For CoAg3 (P-6m2), I determine with MACE-MPA-0 calculations in MACE 0.3.16 the biaxial strain in the (0001) plane at which the mean nearest-neighbour distance comes to 2.775 Å within 0.001 Å. Calculations were feasible at -2, -1, 0, +1 and +2 % and at no other setting.

At 0 %, the first calculation yields 2.782 Å.

At this point my result was too high. It is known that stretching a crystal usually moves its atoms apart, so the next setting I chose was −1 %, and it yielded 2.778 Å.

Following a straight line through the last two runs, the target should lie near −1.8 %. The nearest available setting, −2 %, gives 2.774 Å.

This matches the target of 2.775 Å within the tolerance, so I stopped the search after three runs.